Which of 11 films that contain tin has an ionisation energy of 4.586 eV, within 0.100 eV? The ionisation energy is calculated with PBE in VASP 6.6.1, one candidate at a time.

Earlier calculations give the mean nearest-neighbour distance of each candidate, as listed in the table below.

| candidate | crystal structure | film | mean nearest-neighbour distance (Å) |
|---|---|---|---|
| Cs2SnCl6(100) | Fm-3m | 3.8 Å | 2.71 |
| Mg3SnPb2Se6(010) | C2/m | 18.5 Å | 2.77 |
| SiSnSO3(100) | – | 9 Å, S at the surface | 1.90 |
| Zn2SnO4(010) | Pbam | 4.9 Å | 1.95 |
| TiSnO4(100) | Cmmm | 10.0 Å | 1.96 |
| CdSn2Te3(10-10) | P-3m1 | 3.9 Å | 2.88 |
| CdSnSbP(11-20) | R3m | 6.6 Å | 2.59 |
| Sn4PbSe5(100) | I4/mmm | 4.3 Å | 2.80 |
| BaAg2SnSe4(001) | I222 | 8.6 Å | 2.66 |
| CdSnBiP(11-20) | R3m | 8.9 Å | 2.62 |
| Sn3Te2Se(11-20) | P-3m1 | 4.5 Å | 2.88 |

In films that contain tin, as earlier results show, the ionisation energy is mostly lower where the mean nearest-neighbour distance is larger. This points to which candidate to take.

Our first choice is Cs2SnCl6(100), and its ionisation energy is 6.951 eV. The result is above the target. We therefore turn to a crystal with a larger mean nearest-neighbour distance, namely CdSn2Te3(10-10) (2.88 Å), and obtain 4.552 eV. The search is therefore complete after two runs, and this crystal is the answer.